## Biaxial strain in the (0001) plane required for a given Fermi velocity of CrCuAsI (R3m)

The question is which biaxial strain in the (0001) plane brings the Fermi velocity of CrCuAsI (R3m) to 2.164 ×10⁵ m/s, within 0.008 ×10⁵ m/s. It is answered by PBE calculations carried out with GPAW 26.7.0. Runs are available at 0, +1, +2 and +3 % and at no intermediate or further settings.

The first calculation is done at +1 % and gives 2.110 ×10⁵ m/s. Because the value is too low and one point does not give the direction, the next run is at +2 %. The result is 2.160 ×10⁵ m/s. This is sufficiently close to the target of 2.164 ×10⁵ m/s, so the search ends after two runs.